# Searching crystals of space group R3m for a target minimum direct gap

Among 13 crystals of space group R3m, one with a minimum direct gap within 0.10 eV of 0.60 eV is sought. Calculations with HSE06 in VASP are run for one candidate at a time. The geometries come from an earlier relaxation with rev-vdW-DF2. The following table lists the known mean atomic mass of each candidate.

| candidate | mean atomic mass (u) |
|---|---|
| VPb3PO8 | 63.96 |
| Sc2TeSe2 | 75.09 |
| TaPb3PO8 | 73.96 |
| GeBi2Se4 | 115.21 |
| SiPbP2 | 74.31 |
| BaSnPCl | 80.62 |
| GaTe | 98.66 |
| SnBiSbSe4 | 109.33 |
| CuBiNCl | 80.50 |
| GeSe | 75.80 |
| PbSb2Te2S2 | 110.01 |
| SnPbTeS | 121.39 |
| GeBiSbTe4 | 130.54 |

The choice of candidates follows a pattern seen in earlier results for crystals of space group R3m: a higher mean atomic mass mostly comes with a smaller minimum direct gap.

A first calculation for SnPbTeS yields a minimum direct gap of 1.77 eV. That is too high, so a crystal with a higher mean atomic mass comes next: GeBiSbTe4, with 130.54 u. It gives 0.67 eV. With this result, the search has found its crystal.